We look for the shear strain between [001] and [110] that brings the mean nearest-neighbour distance of GaSb (zinc blende) to 2.642 Å (tolerance 0.001 Å), using PBEsol in the unnamed plane-wave code. Runs are possible only at 0, +1.2, +2.4 and +3.6 %.

The first run, at 0 %, gives 2.646 Å. The first run uses the setting at one end of the range and gives a value that is too high. Only settings on one side remain, so +1.2 % comes next. It gives 2.642 Å. The value falls within the tolerance. No further run is needed.